Using EAM in LAMMPS, I vary the pressure until the mean nearest-neighbour distance of Pd (fcc) is 2.740 Å to within 0.002 Å. I can only run the calculations at 0, 2.5, 5 and 7.5 GPa.

Starting at 5 GPa, I get 2.729 Å. Result is too low. From physics, pressure usually brings the atoms closer together. Next I ran 2.5 GPa, and it gave 2.739 Å. Close enough to 2.740 Å. Search done.